Finding a crystal with a chosen Debye temperature among crystals that contain mercury

Here we have 14 crystals that contain mercury, and we look for one with a Debye temperature of 148.77 K, within 8.00 K. The Debye temperature is calculated for one candidate at a time with MACE-MPA-0 in MACE. We already have the mean atomic mass for all candidates, as listed here:

| candidate | structure | mean atomic mass (u) |
|---|---|---|
| HgAs2O6 | P-31m | 49.6 |
| Cd3HgTe2S2 | P3m1 | 107.1 |
| Mg3HgSeS3 | P3m1 | 56.1 |
| Hf2ZnHgO6 | R-3 | 71.9 |
| Mg3HgO4 | Cm | 42.2 |
| HgSiPN | P3m1 | 68.4 |
| Zn2CdHgS4 | P-42m | 71.5 |
| ZnCdHgSe3 | P3m1 | 102.5 |
| ZnHgC2O6 | R-3 | 38.6 |
| Lu2HgS4 | spinel | 97.0 |
| HgSiAsN | P3m1 | 79.4 |
| Hg4Te2SeS | R3m | 146.1 |
| Ba2ZnHgO4 | P4/mmm | 75.6 |
| Hg2Ir2O7 | Fd-3m | 81.6 |

Here is a helpful pattern from earlier results: among crystals that contain mercury, the Debye temperature mostly falls as the mean atomic mass rises. So we let the mean atomic mass guide our choice.

For HgSiAsN, the first one we try, the Debye temperature is 199.83 K. Since the result is too high, the next candidate should have a higher mean atomic mass. We take Lu2HgS4 (97.0 u) and get 204.50 K. This time the rule of thumb did not work: the result for Lu2HgS4 moved away from the target. Other things besides the mean atomic mass matter, and the search goes on. We are above the target, which points to a higher mean atomic mass. The next candidate is Cd3HgTe2S2, with a mean atomic mass of 107.1 u, and it gives 162.41 K. That is too high, so next we try a crystal with a higher mean atomic mass: Hg4Te2SeS, whose mean atomic mass is 146.1 u. It gives 145.91 K. This crystal meets the target of 148.77 K, so no more candidates need to be checked. In total the search took four runs.